At which biaxial strain in the (001) plane does the strain normal to the plane of Si2GeSn3N8 (Pm) reach 0.8 %, within 0.2 %? Calculations with PBEsol in VASP answer this. The data set covers -2.4, -1.2, +1.2 and +2.4 % and no other settings.

The search begins at -2.4 %, with a result of 1.8 %. So far the result is too high. We know that a crystal that is stretched in a plane usually gets thinner across it. This points to +1.2 %, which gives -0.9 %.

A linear estimate from the last two runs gives about -1.1 %. We run at the nearest setting, -1.2 %, and get 0.8 %. Result: -1.2 %, with 0.8 %. This meets the target. The search used three runs.

The following table gives every run in order.

```
strain (%)	normal strain (%)
-2.4	1.8
1.2	-0.9
-1.2	0.8
```